A target lattice parameter a of 5.952 Å for TiNi2Sn (Heusler), within 0.004 Å, is approached by varying the pressure, with each run computed using LDA in GPAW 26.7.0. Calculations were restricted to 0, 2, 4, 6 and 8 GPa.

The first run, at 0 GPa, gives 5.972 Å. 4 GPa was tried next, because the value so far was too high and pressure usually shortens the lattice parameters. It gave 5.932 Å. Linear estimation based on the last two runs gives a setting of about 2.0 GPa. The run at 2 GPa, the closest available, results in 5.952 Å. The tolerance is therefore satisfied, and the search was completed after three runs.